# Looking through films with (110) faces for the right electron affinity

Here the task was to find, among 12 films with (110) faces, a crystal with an electron affinity of 1.370 eV (tolerance 0.100 eV). We worked through them one by one with HSE06@PBE calculations in GPAW 26.7.0. The structures we used had already been relaxed with PBEsol, a different method from the one used here. Here is the band gap for each candidate, as known from earlier calculations.

```
candidate	crystal structure	film	band gap (eV)
AlSb(110)	–	9 Å, Sb at the surface	1.25
ZnSe(110)	zinc blende	4.0 Å	3.41
GePbSe2(110)	–	9 Å, Ge at the surface	1.13
SiGe2Sn(110)	I-42d	10.3 Å, H-capped	1.51
CsI(110)	rock salt	5.4 Å	4.71
C(110)	diamond	20.1 Å, H-capped	2.67
GeSe2(110)	I-42d	8.2 Å	2.37
GeSnO4(110)	I4_1md	6.9 Å	3.31
MgO(110)	rock salt	7.4 Å	3.53
BeSnP2(110)	I-42d	5.7 Å	0.60
ZrPtGe(110)	half-Heusler	10.8 Å	0.33
MgSiP2(110)	I-42d	4.1 Å	2.02
```

Earlier results for films with (110) faces showed that those with a larger band gap mostly had a smaller electron affinity. We used that to guide the choice.

1. The search began with SiGe2Sn(110), at 3.269 eV.
2. To bring the value down, the next pick had a larger band gap. It was GeSnO4(110), whose band gap was 3.31 eV, and the result was 5.954 eV.
3. GeSnO4(110) broke the rule of thumb and moved away from the target, so more than band gap was at play. The search went on. Since the result was above the target, we moved to a larger band gap and took CsI(110) (4.71 eV), which gave 1.349 eV.

That matched 1.370 eV, which made this the crystal we had been after.